The task was to set the biaxial strain in its plane so that GeSe (single layer) had a maximum zone-centre phonon frequency without LO shift of 232.2 cm⁻¹, within 0.6 cm⁻¹. Calculations with PBE in VASP answered it. The available settings were -2, -1, 0, +1 and +2 %. No others could be used.

A first run at 0 % came out at 229.2 cm⁻¹. That was too low. One run did not show which way to go, so we tried −2 %. It gave 223.4 cm⁻¹.

We drew a straight line through the last two results. It hit the target near +1.0 %. We ran the closest setting, +1 %, and got 231.9 cm⁻¹. This lay within the tolerance of the target, so we stopped.